# Screening crystals that contain silicon for a given band gap

The task is to pick out, from 14 crystals that contain silicon, a crystal whose band gap is 0.46 eV within 0.10 eV. Candidates are run one after another with PBE in GPAW with local orbitals. Structures were relaxed beforehand with PBEsol.

Known mean atomic mass for all candidates:

| candidate | mean atomic mass (u) |
|---|---|
| MnCo2Si (Heusler) | 50 |
| SiC (P6_3mc) | 20 |
| Si4GeC (P-1) | 33 |
| ZrSiSe4 (P-4m2) | 73 |
| SiGeO4 (Cmmm) | 27 |
| HfTiSiGeO8 (I-4m2) | 38 |
| Si2CO6 (C222) | 18 |
| Si3GeO8 (Cmmm) | 24 |
| Si4GeSn (P-1) | 51 |
| TiSi3C4 (P3m1) | 23 |
| Si2SnO6 (C222) | 30 |
| RuSi (P2_13) | 65 |
| SiGe2SnO8 (Pmmm) | 35 |
| Si3CO8 (Cmmm) | 19 |

Guide for the search: among crystals that contain silicon, the mean atomic mass and the band gap have mostly moved in opposite directions in earlier results, a higher mean atomic mass going with a smaller band gap. For Si3CO8, taken first, the calculated band gap is 1.98 eV. That is above the target. Moved to a higher mean atomic mass with SiGe2SnO8, at 35 u. Result: 1.35 eV. Going to a higher mean atomic mass because the value is too high: HfTiSiGeO8, mean atomic mass 38 u, result 2.57 eV. Against the rule of thumb, HfTiSiGeO8 ends up further from the target. Evidently the mean atomic mass alone does not decide it. Continuing the search. Since the last result is too high, tried RuSi (a higher mean atomic mass, 65 u) and got 0.23 eV. The value is too low, so the next pick has a lower mean atomic mass. Si4GeSn, with 51 u, gives 0.52 eV. This crystal meets the target of 0.46 eV. Search ended after five runs.